We search 15 crystals of space group Cmmm that contain platinum for one with a longitudinal speed of sound of 5.642 km/s, allowing 0.050 km/s either way. Each candidate is calculated on its own, with MACE-MPA-0 in MACE.

Before we start, it helps to look at the mean nearest-neighbour distance of each candidate. These values come from earlier calculations:

```
candidate   mean nearest-neighbour distance (Å)
Fe5Pt2Os                                  2.630
ScNiPt4                                   2.615
SrPd4Pt                                   2.785
Fe3Co4Pt                                  2.475
FeCo5Pt6                                  2.667
MnFePdPt                                  2.628
Al4CoPtIr2                                2.550
MnPt5                                     2.750
Fe7Pt                                     2.507
Fe7NiPt8                                  2.686
ScNi2Pt3                                  2.585
MnFeNiPt                                  2.572
Cu5Pt                                     2.584
HgPt3O6                                   2.061
Fe5CuPt2                                  2.623
```

Earlier results tell us something useful about crystals of space group Cmmm that contain platinum: when the mean nearest-neighbour distance is larger, the longitudinal speed of sound is mostly lower. This guides which candidate we pick.

The first candidate is Al4CoPtIr2, which gives 5.283 km/s. The value is below the target. We move to a smaller mean nearest-neighbour distance and pick Fe7Pt, with 2.507 Å, which gives 5.617 km/s. That is the crystal we wanted. The search ends here.